The task is to find, among 15 films that contain manganese, a crystal with a maximum atomic spin moment of 1.516 μB. The tolerance is 0.070 μB. The calculations use WC in SIESTA 5.4.2, one candidate at a time. The geometries come from an earlier relaxation with PBEsol, a separate method.

Earlier calculations give the density of states near the Fermi level of each candidate. The table lists them.

```
candidate       crystal structure                    film  DOS within 0.2 eV of the Fermi level (states/eV per atom)
MnSi(001)                   P2_13                   8.9 Å                                                        0.5
MnGaNi2(100)               I4/mmm                   7.5 Å                                                        0.7
Mn3Ge(111)             Cu3Au type                   8.3 Å                                                        1.2
Mn2Ni3Pd3(111)                  –  8 Å, Pd at the surface                                                        1.0
MnZnO2(11-20)               P-6m2                   5.3 Å                                                        0.2
MnS2(001)                    Pa-3                  10.9 Å                                                        0.7
LaMnRuSi2(100)              I-4m2                   4.1 Å                                                        0.9
MnFeNi(100)                  I4mm                   3.6 Å                                                        1.2
MnNi(110)               CsCl type                  16.3 Å                                                        0.6
Mn2BiAs(11-20)              P-6m2                   7.6 Å                                                        0.6
Mn2Fe2Co(110)                C2/m                  11.1 Å                                                        1.3
MnMo(010)                    Cmmm                   4.2 Å                                                        1.4
MnCu2Sn(001)                 Cmcm                   4.3 Å                                                        0.5
Mn2Co3Ni3(111)                  –  8 Å, Co at the surface                                                        1.2
MnNi3(111)                      –  8 Å, Ni at the surface                                                        1.1
```

Earlier results for films that contain manganese show a pattern. Those with a higher density of states near the Fermi level mostly have a smaller maximum atomic spin moment. This guides our choice among them.

We start with MnS2(001). The calculation gives 3.008 μB. This is above the target. A higher density of states near the Fermi level should help. MnMo(010) has a density of states near the Fermi level of 1.4 states/eV per atom, and its result is 1.528 μB. This value is close enough to 1.516 μB. The search is complete after two runs.